**The pressure at which InP (wurtzite) has the wanted volume per atom**

Goal: find the pressure at which InP (wurtzite) has a volume per atom of 25.701 Å³ (±0.030 Å³). All runs used PET-MAD-S 1.6 in UPET. Runs are only available at 0, 0.5, 1 and 1.5 GPa.

At 1.5 GPa the result is 25.157 Å³.

Pressure lowers the volume per atom. With the current value too low, that points to 1 GPa, and the run there gives 25.337 Å³.

A linear estimate from the last two runs points to about -0.01 GPa, so I ran the nearest setting, 0 GPa: 25.718 Å³.

Close enough to 25.701 Å³, so that ends the search after three runs.